The question here is at which strain along [0001] under uniaxial stress the density of Al2O3 (R-3) comes to 3.781 g/cm³, to within 0.004 g/cm³. Calculations with PBE+D3(BJ) in the unnamed code are used to find it. The settings open to us are limited to -1, 0, +1 and +2 %, so only these can be considered.

We begin at 0 %, which gives 3.755 g/cm³. The result is too low. Physics helps with the next choice here: stretching a crystal usually lowers its density. Following this, we move to -1 %, which gives 3.783 g/cm³. The result is within the tolerance of the target value, so no further runs are needed. In total the search took two runs. To hit 3.781 g/cm³ exactly, interpolation between the runs suggests a setting of about -0.93 %.